For LaCuO2 (R-3m), the biaxial strain in the (10-10) plane is sought that gives a density of 5.549 g/cm³ to within 0.009 g/cm³. Each setting is evaluated with PBEsol in VASP. Because the runs were restricted to -1.6, -0.8, 0, +0.8 and +1.6 %, intermediate settings are not considered here.

For the first run, at 0 %, the value obtained is 5.502 g/cm³. As the result is too low and stretching a crystal usually lowers its density, the search moves to -0.8 %. That run gives 5.550 g/cm³. This lies within the tolerance, and the search ends. An interpolation between the calculated points places exactly 5.549 g/cm³ at about -0.783 %.